Which value of the volume per atom brings Bi (fcc) to the wanted pressure

My goal was a pressure of -1.7 GPa for Bi (fcc), within 0.6 GPa, by adjusting the volume per atom. I did the calculations in VASP at the revPBE level. Of all the settings, only 28.61, 29.91, 31.211, 32.511, 33.812 and 35.112 Å³ are open to me for runs.

My first run, at 28.61 Å³, gave 7.9 GPa.

The value so far was too high. Since a smaller volume means a higher pressure, I knew which side to go to, and the next run at 29.91 Å³ gave 4.6 GPa.

A linear estimate from the two latest runs gives about 32.4 Å³. The nearest available setting is 32.511 Å³, and there the result was -0.2 GPa.

The last two runs, joined by a straight line, point to about 33.3 Å³. I went with 33.812 Å³, the closest I could do, which gave -1.8 GPa.

Close enough to the target, so I stopped here.

Listed in the order I made them, these are all the runs mentioned above.

| volume per atom (Å³) | pressure (GPa) |
|---|---|
| 28.61 | 7.9 |
| 29.91 | 4.6 |
| 32.511 | -0.2 |
| 33.812 | -1.8 |